This brief searches 12 crystals of space group P3m1 for one whose mean nearest-neighbour distance is 2.38 Å, to within 0.03 Å. Each candidate is calculated in turn with RPBE, using VASP. The candidates and their known values of the mean atomic mass are given below.

```
candidate    mean atomic mass (u)
Zn2CdO3                     48.53
FeNi2Pt                     92.08
MgSiN2                      20.10
Si3Ge3Sn2                   67.45
Ta3NbC2                    109.96
CdGeBiN                    102.01
TiNbN                       51.59
TiSiC2                      24.99
ZrHfTiN3                    59.93
Ni2Pt2IrSi4                 90.23
TiMoN                       52.61
AlBN2                       16.45
```

The choice here is guided by earlier results for crystals of space group P3m1: a higher mean atomic mass mostly comes with a larger mean nearest-neighbour distance. The search begins with MgSiN2. Its mean nearest-neighbour distance is 1.80 Å. Too low. A higher mean atomic mass should help, so Ni2Pt2IrSi4 (90.23 u) comes next and yields 2.38 Å. This crystal meets the target within the tolerance, which ends the search after two runs.